### Setting the distance to the site's neighbours of Zr3HfN4 (Imm2) through the share of N replaced by Cl

For Zr3HfN4 (Imm2), the aim is to find the share of N replaced by Cl at which the distance to the site's neighbours becomes 2.3651 Å, within 0.0400 Å. This was done with r2SCAN, using the unnamed code. I should say that runs are possible at 0, 6.25, 12.5 and 25 % and at nothing in between.

At 12.5 %, the first calculation gave 2.4895 Å.

This is above the target, but a single run doesn't show which way to move. A second run at 6.25 % gave 2.4794 Å.

That is an improvement, but not yet enough, so the next setting was 0 %, further in the same direction. It gave 2.2875 Å.

The two neighbouring settings 0 % and 6.25 % give results on either side of 2.3651 Å, and neither is within the tolerance. The better of them is 0 %, with 2.2875 Å. A straight line between the two results meets the target at about 2.5 %, which falls between the available settings.